At what biaxial strain in the (0001) plane would the mean nearest-neighbour distance of Ba2TaBiO6 (R-3) reach 2.1643 Å, within 0.0010 Å? Calculations with PBEsol in the unnamed plane-wave code were used to find out. Only a fixed set of settings was available for the simulations: -1.6, -0.8, 0, +0.8 and +1.6 %.

Starting at +1.6 %, the calculation returned 2.1798 Å. With the current value too high, the search drew on a basic fact: stretching a crystal usually moves its atoms apart. Following it, the next run was made at +0.8 % and gave 2.1716 Å.

A linear estimate from the last two runs put the target near +0.09 %, so the run was made at 0 %, the closest setting available. It gave 2.1639 Å. That settled it. The result lay within the tolerance, and three runs had been enough.

All of these runs are collected in the following table, in the order they were carried out.

| strain (%) | mean nearest-neighbour distance (Å) |
|---|---|
| 1.6 | 2.1798 |
| 0.8 | 2.1716 |
| 0 | 2.1639 |